Which biaxial strain in the (100) plane gives NiRuSi2 (P2_1) the volume per atom we want

At what biaxial strain in the (100) plane does NiRuSi2 (P2_1) reach a volume per atom of 11.994 Å³, to within 0.010 Å³? I run LDA calculations in VASP to answer that. I can run the calculations at -0.8, 0, +0.8 and +1.6 % and at no other settings.

I start at -0.8 % and get 11.691 Å³.

So far the value comes out too low. I choose 0 % next because stretching a crystal usually gives it more volume, and it gives 11.785 Å³.

Drawing a straight line through the last two results, I expect the target near +1.78 %. I run the nearest available setting, +1.6 %, and get 11.991 Å³.

That is within the tolerance, and the search stops here.